### Which biaxial strain in the (0001) plane brings Sc3InN4 (R-3m) to the target volume per atom?

The aim is to find the biaxial strain in the (0001) plane at which Sc3InN4 (R-3m) reaches a volume per atom of 11.015 Å³, to within 0.030 Å³. We use PBEsol calculations, run in VASP. The settings we can compute are limited to -3, -2, -1 and 0 %.

We start at 0 %, which gives 11.539 Å³.

With the value too high at this point, the physics helps: stretching a crystal usually gives it more volume. Following that, the next setting is −2 %, which gave 11.197 Å³.

A straight line through the last two runs reaches the target at about −3.1 %. The nearest available setting is −3 %, which gives 11.027 Å³.

That is inside the tolerance for a target of 11.015 Å³, so we stop after three runs.